The task is to find the pressure for which the lattice parameter c of Si3N4 (P6_3/m) equals 2.8937 Å, allowing 0.0020 Å. Runs are done with PBEsol in VASP 6.6.1. The available settings are 0, 3, 6 and 9 GPa. No runs are possible between or beyond them.

Run 1, at 3 GPa, gives 2.9003 Å. 9 GPa next, because the value is too high and pressure usually shortens the lattice parameters. Result: 2.8803 Å. From a linear estimate the target lies at about 5.0 GPa. The run at 6 GPa, as near as is available, gives 2.8901 Å. The target of 2.8937 Å lies between the results of the neighbouring settings 3 GPa and 6 GPa. Both fall outside tolerance, so the search stops here. 6 GPa is the nearer, at 2.8901 Å. A straight line between them meets the target at roughly 4.9 GPa.